Crystals that contain antimony screened for a target Debye temperature

From a set of 13 crystals that contain antimony, a crystal with a Debye temperature of 335.93 K (tolerance 6.00 K) is sought. The calculations are carried out with PBEsol in the unnamed plane-wave code, for one candidate at a time. For each candidate, the mean nearest-neighbour distance is available from earlier work and appears in the table below.

```
candidate,structure,mean nearest-neighbour distance (Å)
LaPdSb2,P4/nmm,2.9587
SrCaMg4Sb4,P2/m,2.9289
Al4SbAs3,Amm2,2.4837
LaPtSb,P-6m2,2.8627
Al6Sb3As2P,P3m1,2.5089
ZrTi3Co4Sb4,P-43m,2.5316
AlGa3Sb2As2,Cmm2,2.5225
In6SbAs5,P3m1,2.6465
RhSb3,Im-3,2.6082
AlGa3GeSb2Te,Cm,2.5280
AgSbS2,R3m,2.5290
Sc4PdPt3Sb4,P-43m,2.7244
CoSb3,Im-3,2.5027
```

For crystals that contain antimony, previous results show a tendency for the Debye temperature to be lower where the mean nearest-neighbour distance is larger. This is used to guide the search.

For the first candidate, RhSb3, the calculation yields 304.51 K.

This lies below the target. With its smaller mean nearest-neighbour distance of 2.5225 Å, AlGa3Sb2As2 is calculated next and gives 293.06 K.

The calculation for AlGa3Sb2As2 does not follow the rule of thumb, as the result moves away from the target. Other factors besides the mean nearest-neighbour distance therefore play a part, and further candidates are examined. With the value too low, Al4SbAs3 is chosen next for its smaller mean nearest-neighbour distance of 2.4837 Å. The calculation returns 349.60 K.

The straight line defined by the last two results meets the target at a mean nearest-neighbour distance of approximately 2.4931 Å. The next calculation is therefore for CoSb3, whose mean nearest-neighbour distance of 2.5027 Å is the closest available, and it gives 332.90 K.

This crystal therefore meets the target of 335.93 K within the tolerance and is the one sought.